Finding the strain along [010] under uniaxial stress at which Mg3ZnCd2Se3S3 (Cm) reached a chosen mean nearest-neighbour distance

The task was to find the strain along [010] under uniaxial stress that brought the mean nearest-neighbour distance of Mg3ZnCd2Se3S3 (Cm) to 2.4606 Å, within 0.0006 Å. Each run was an r2SCAN calculation done in GPAW 26.7.0. We restricted ourselves to -3, -1.5, 0, +1.5 and +3 %, because no calculations could be carried out at any other setting.

We began with a run at 0 %, which gave 2.4583 Å. At this point the value was too low. We knew that stretching a crystal usually moves its atoms apart, so we chose +3 % as the next setting, on the side that this pointed to. It gave 2.4627 Å. A linear estimate from the last two runs put the target near +1.6 %. We used +1.5 %, the closest setting we could take, and obtained 2.4609 Å. This met the target of 2.4606 Å within the tolerance, so we stopped.